This section locates, by r2SCAN calculations in the unnamed plane-wave code, the pressure for which the maximum zone-centre phonon frequency without LO shift of AlGaIn2O6 (P-6m2) equals 747 cm⁻¹ within 2 cm⁻¹. Calculations are available only at 0, 2, 4 and 8 GPa.

Starting at 0 GPa, we obtain 740 cm⁻¹. At the extreme setting the first result was too low, which leaves settings on one side only. The next run, at 2 GPa, gave 751 cm⁻¹. Between 0 GPa and 2 GPa, two adjacent settings, the result passes through 747 cm⁻¹ without either run falling within the tolerance. The search thus ends without a match. The nearest result, 751 cm⁻¹, belongs to 2 GPa, and interpolation places the target at about 1.3 GPa.